At which biaxial strain in the (001) plane does the mean nearest-neighbour distance of Si5Ge3 (Pmm2) reach 2.379 Å, within 0.002 Å? Calculations with PBEsol in GPAW answer this. Sampling is restricted to 0, +1.5, +3 and +4.5 %, with nothing in between.

First run: +3 %, giving 2.408 Å. The value so far is too high. Since stretching a crystal usually moves its atoms apart, the next run moves to 0 %, which gives 2.380 Å. The target of 2.379 Å is met within the tolerance, and the search is complete after two runs.